## A target bulk modulus among crystals of space group Pa-3

Which of 11 crystals of space group Pa-3 has a bulk modulus of 109 GPa, within 4 GPa? We calculate the bulk modulus for one candidate at a time with PET-OMAD-S in UPET 0.3.1. For each candidate, the formation energy is available from previous calculations and is listed below.

| candidate | formation energy (eV/atom) |
|---|---|
| SiSb2 | 0.203 |
| CuS2 | −0.198 |
| PdAs2 | −0.344 |
| RuS2 | −0.715 |
| RuTe2 | −0.318 |
| PtSb2 | −0.486 |
| AuSb2 | −0.087 |
| RhSe2 | −0.466 |
| SiP2 | −0.198 |
| PtP2 | −0.780 |
| SiAs2 | −0.014 |

Within crystals of space group Pa-3, earlier results show the formation energies and bulk moduli mostly moving in opposite directions, with a higher formation energy usually meaning a lower bulk modulus. This is what guides our choice.

The first candidate is PtP2, and its bulk modulus comes out as 171 GPa. The result is above the target, so we pick a crystal with a higher formation energy. CuS2, at −0.198 eV/atom, gives 92 GPa. The straight line through the last two results meets the target at a formation energy of about −0.323 eV/atom, so RuTe2, with −0.318 eV/atom, comes next. It gives 111 GPa. The value agrees with the target within the tolerance, and the search is complete after three runs.